Among 8 crystals that contain strontium, we look for a crystal whose net spin moment per atom equals 0.6 μB within 0.1 μB. Each candidate is calculated in turn with PBE in ABINIT. The table below lists the density of states near the Fermi level of each candidate from earlier calculations.

| candidate | structure | DOS within 0.2 eV of the Fermi level (states/eV per atom) |
|---|---|---|
| Sr2Ni2O5 | P4/mmm | 0.93 |
| Sr2NbRuO6 | P4/mmm | 0.25 |
| Sr2HfRuO6 | I4/m | 0.28 |
| SrRuO3 | I4/mcm | 0.43 |
| Sr2Co2O5 | P4/mmm | 0.64 |
| Sr2Fe2O5 | P4/mmm | 0.30 |
| Sr2TiVO6 | P4/mmm | 0.25 |
| Sr2RuSnO6 | I4/m | 0.36 |

In earlier results for crystals that contain strontium, the net spin moment per atom is mostly larger where the density of states near the Fermi level is higher. This guides which candidate we examine next.

1. For SrRuO3, the first candidate, we obtain a net spin moment per atom of 0.4 μB.
2. This is too low, so we turn to a crystal with a higher density of states near the Fermi level: Sr2Co2O5, with 0.64 states/eV per atom, gives 0.6 μB.

With this result, the search finds the crystal that matches the target of 0.6 μB.